The search covers 9 crystals that contain tantalum. Target: a formation energy of -0.55 eV/atom, within 0.10 eV/atom. Each run is one LDA calculation in SIESTA for one candidate. The table lists the mean nearest-neighbour distance for each candidate. These values come from earlier calculations.

```
candidate,mean nearest-neighbour distance (Å)
TaPt2Te2Se4 (C2/m),2.59
Ta2O5 (Pmmn),1.91
TaMo3N4 (R-3m),2.14
Ta4NbWC2N4 (Imm2),2.06
TaSbC2 (P3m1),2.10
Ti3TaSi4 (Pmmm),2.57
KLiTa2O6 (R3),2.01
TaNbC2 (P4/mmm),2.21
Rb2TaNbO6 (Fm-3m),2.16
```

We use a trend from earlier results. In crystals that contain tantalum, the formation energy is mostly higher when the mean nearest-neighbour distance is larger. The first candidate is Ta4NbWC2N4. Its formation energy comes out at -1.27 eV/atom. Below the target. Next candidate: Rb2TaNbO6, with a larger mean nearest-neighbour distance of 2.16 Å. Result: -2.99 eV/atom. Rb2TaNbO6 breaks the rule of thumb. Its result moved away from the target. Clearly mean nearest-neighbour distance is not the only factor. We go on. Since the result is too low, we choose a crystal with a larger mean nearest-neighbour distance. This is Ti3TaSi4, at 2.57 Å. Its result is -0.55 eV/atom. That matches the target. The search stops here.